Among 10 crystals that contain zinc, a crystal with a Debye temperature within 3 K of 192 K is sought. Each candidate is calculated in turn with PET-OMat-S+D3(BJ), using UPET.

The known mean atomic mass of the candidates is as follows.

```
candidate           mean atomic mass (u)
Zn3CdO4 (Pmm2)                     46.57
Zn2HgTe2Se (I-4m2)                110.92
ZnAlInSe4 (I-4)                    74.72
Zn3Te2Se (P3m1)                    88.39
Zn2SeS (P-4m2)                     60.45
Zn4Te3Se (P3m1)                    90.41
Zn3HgSe4 (P3m1)                    89.08
Zn2TeSe (I-42d)                    84.33
CsZnP (P-6m2)                      76.42
Zn3HgS4 (P3m1)                     65.62
```

Among crystals that contain zinc, a higher mean atomic mass has mostly gone with a lower Debye temperature in earlier results, and the search uses this as a guide.

We start with ZnAlInSe4, which gives 239 K. Being above the target, this calls for a higher mean atomic mass. Zn4Te3Se, at 90.41 u, gives 220 K. This lies above the target. With its higher mean atomic mass of 110.92 u, Zn2HgTe2Se is calculated next and gives 190 K. The crystal matches the target value 192 K within the tolerance, which ends the search.